## Matching a wanted defect formation energy among point defects in crystals that contain nitrogen

The task is to find, among 10 point defects in crystals that contain nitrogen, a crystal whose defect formation energy is 2.640 eV to within 0.300 eV. Each candidate is calculated in turn with MACE-MPA-0, using MACE.

The following table shows the outward shift of the neighbours for each candidate, as obtained in earlier calculations.

```
candidate   crystal structure                                              defect  mean outward shift of neighbours (Å)
La3Sc2InN6               P3m1           N vacancy (site 6 of 6), cell of 35 atoms                                  0.23
ScAl3Ga4N8                 Pm          Al vacancy (site 3 of 3), cell of 31 atoms                                  0.32
Al7GaN8                  Pmm2          Al vacancy (site 4 of 5), cell of 31 atoms                                  0.47
Y2Sc3InN6                  Pm           Y vacancy (site 1 of 2), cell of 35 atoms                                  0.20
ScAlN2                 P4/mmm                        Al vacancy, cell of 31 atoms                                  0.21
Ti3CN2                  P-3m1  Ti vacancy (next to 3 C and 3 N), cell of 23 atoms                                  0.06
NbMoN2                   P3m1          Mo vacancy (site 2 of 2), cell of 31 atoms                                  0.03
Al2GaN3                  P3m1           N vacancy (site 3 of 6), cell of 47 atoms                                 -0.09
Si3Ge3N8                  P-6          N vacancy (next to 3 Ge), cell of 27 atoms                                 -0.13
TaWMoN3                  P3m1                        Mo vacancy, cell of 23 atoms                                  0.04
```

The choice of candidates is guided by earlier results for point defects in crystals that contain nitrogen, in which a larger outward shift of the neighbours mostly comes with a higher defect formation energy.

We begin the search with the Mo vacancy in TaWMoN3, obtaining a defect formation energy of 0.763 eV. Since we are below the target, the next candidate should have a larger outward shift of the neighbours. We choose the Y vacancy in Y2Sc3InN6, whose outward shift of the neighbours is 0.20 Å, and get 7.170 eV. A straight line through the last two results puts the target at an outward shift of the neighbours of about 0.09 Å. Of the candidates left, the Ti vacancy in Ti3CN2 is closest, at 0.06 Å. It gives 5.340 eV. The results collected so far, read together with the rule behind the search, place the outward shift of the neighbours of the wanted crystal between 0.04 Å and 0.06 Å. Since no candidate that remains untried has an outward shift of the neighbours in that interval, the search stops here. The nearest value came from the Mo vacancy in TaWMoN3, which gave 0.763 eV.